**Adjusting pressure to reach a chosen band gap for Li2TaNbO6 (R-3)**

This search looks for the pressure giving Li2TaNbO6 (R-3) a band gap of 4.885 eV, with a tolerance of 0.010 eV. Each run is an HSE06@PBE calculation in GPAW 26.7.0. These runs used structures relaxed previously with PBE. Runs can only be done at 0, 3, 6, 9 and 12 GPa. Nothing in between is available.

At 0 GPa the calculation returns 4.723 eV. As the opening run used the end-most setting and the result was too low, the search can only go one way from here. 3 GPa gave 4.791 eV. Drawing a straight line through the last two points puts the target near 7.1 GPa. We run the nearest available setting, 6 GPa, and get 4.849 eV. On a straight line through the last two results, the target would lie at about 7.9 GPa. The nearest setting to hand is 9 GPa. It gives 4.882 eV. That is near enough to 4.885 eV. Search finished after four runs.